Among 11 crystals of space group P-6m2 that contain sulfur, we look for one with an elastic constant C33 of 78.38 GPa, within 3.00 GPa. Each candidate is calculated in turn with PET-OMat-S+D3(BJ) in UPET. Previous calculations supply the following values of mean nearest-neighbour distance:

```
candidate  mean nearest-neighbour distance (Å)
GaInSeS                                 2.5127
GaTlSeS                                 2.5532
InS                                     2.5356
GaTlS2                                  2.4851
Sr3Se2S                                 3.0588
La2Se2S                                 2.8871
Ba3Se2S                                 3.2507
Ca3Se2S                                 2.8879
WMoTe2S2                                2.5709
Ga2TeS                                  2.4761
WMo3Se2S6                               2.4332
```

Previous work on crystals of space group P-6m2 that contain sulfur shows that their mean nearest-neighbour distances and elastic constants C33 mostly increase together, which guides the selection. The calculation for GaInSeS, the first candidate, gives 37.01 GPa. To raise the result, we choose La2Se2S, whose mean nearest-neighbour distance of 2.8871 Å is larger. The calculation gives 118.93 GPa. The result is above the target. We turn to InS, whose mean nearest-neighbour distance is smaller at 2.5356 Å, and obtain 40.15 GPa. The result is below the target. We turn to WMoTe2S2, whose mean nearest-neighbour distance is larger at 2.5709 Å, and obtain 76.62 GPa. This crystal is therefore the one sought, and the search ends after four runs.